Which of 14 crystals that contain bismuth has a band gap of 1.2 eV, within 0.1 eV? We calculate the band gap with PBEsol in GPAW with local orbitals, one candidate at a time. Geometry: relaxed with r2SCAN before the calculations shown here. We already have the mean atomic mass for all candidates. They are listed here.

```
candidate           mean atomic mass (u)
Ga2InBi2As (I-4m2)                 124.5
SrBi2O6 (P-31m)                     66.8
NaBeBi (P6_3/mmc)                   80.3
ScBi2S4I (P4/mmm)                   89.8
Ca2TaBiO6 (C2/m)                    56.6
Ca2TaBiO6 (Fm-3m)                   56.6
GeBi2Te2S2 (Imm2)                  115.7
ScAg2BiS4 (P2/m)                    74.7
Si3Bi (Im-3m)                       73.3
In2Cu3Bi (Amm2)                    104.9
BiVO4 (I4_1/a)                      54.0
GeBi2Te2S2 (Cm)                    115.7
In2Bi3Sb (P-6m2)                   163.1
Ca2TaBiO6 (Amm2)                    56.6
```

Among crystals that contain bismuth, earlier results link mean atomic mass and band gap: those with a higher mean atomic mass mostly have a smaller band gap. This helps us pick. For ScAg2BiS4, the first candidate, the band gap is 0.7 eV. Too low. We move to a lower mean atomic mass and pick Ca2TaBiO6 (C2/m), whose mean atomic mass is 56.6 u. This gives 2.2 eV. From a straight line through the two most recent points, a mean atomic mass of about 68.7 u is expected to meet the target. Among those left, SrBi2O6 (66.8 u) is nearest, and its result is 1.2 eV. So the search ends with this crystal, close enough to 1.2 eV.